**Cs2Ni3P2I2 (Fmm2): volume per atom as a function of biaxial strain in the (100) plane**

A search was made for the biaxial strain in the (100) plane that brought the volume per atom of Cs2Ni3P2I2 (Fmm2) to 28.28 Å³, within 0.04 Å³, using calculations with PBEsol in VASP 6.6.1. The calculations were restricted to -1, -0.5, 0, +0.5 and +1 %, and no other settings were available.

The search began at 0 %, where the result was 28.44 Å³.

The current value was too high, and because stretching a crystal usually gives it more volume, the search turned to the side this implied. At -1 % the result was 28.07 Å³.

A linear estimate put the target at approximately -0.43 %. The closest setting that could be used was -0.5 %, where the result was 28.25 Å³.

The value was within the tolerance, so the search concluded after three runs.